The task is to find, among 16 crystals that contain selenium, one whose bulk modulus equals 43 GPa to within 1 GPa. Candidates are calculated one after another with PBE+D3(BJ), using the unnamed plane-wave code.

The table below lists the candidates together with their volume per atom, as obtained in earlier calculations.

| candidate | structure | volume per atom (Å³) |
|---|---|---|
| Ga3InSe3S | P3m1 | 24.8 |
| ZrTiSe2S2 | P-3m1 | 21.3 |
| HfSnSe2S2 | P3m1 | 23.7 |
| Zr2Se3S | Cm | 23.8 |
| PtSe2 | Pa-3 | 19.5 |
| Hf3Se5S | P31m | 23.9 |
| Nb2Te3Se | P3m1 | 24.5 |
| Zr2SeS3 | Cm | 22.5 |
| Zr2Se3S | P-3m1 | 23.6 |
| ZrPtSe2S2 | Pm | 20.9 |
| GaSe | P-6m2 | 24.4 |
| In6Te2SeS3 | Cm | 29.7 |
| Sn2SeS3 | P3m1 | 23.3 |
| Zn3CdSe4 | I-42m | 22.2 |
| Mo3Se2S4 | Cm | 18.0 |
| In4Te2SeS | Pm | 31.6 |

For crystals that contain selenium, earlier work suggests a general tendency: where the volume per atom is larger, the bulk modulus is mostly lower. The search makes use of this.

The first candidate is In6Te2SeS3, whose bulk modulus comes out as 27 GPa. The result falls short of the target, and the search turns to a smaller volume per atom. The choice is Nb2Te3Se, at 24.5 Å³, which yields 43 GPa. This is the crystal the search was meant to find, and it took two runs to reach it.